Calculations with PET-OMAD-S, run in UPET 0.3.1, are used to locate the share of Se replaced by S at which the mean nearest-neighbour distance of Zn2Hg4Te3Se3 (Pm) comes to 2.6027 Å, with a tolerance of 0.0040 Å. Calculations are available at 0, 33.3, 66.7 and 100 % and at no other settings.

At 100 %, the starting point, the result is 2.5215 Å.

The first run was placed at one end of the range of settings, and its result came out too low. Only settings on one side are left to try, so the search moves to 33.3 %, which gives 2.5665 Å.

Since the value moved towards the target without getting there, 0 %, further in the same direction, is tried next and gives 2.6008 Å.

This lies within the tolerance of the target, and the search ends after three runs.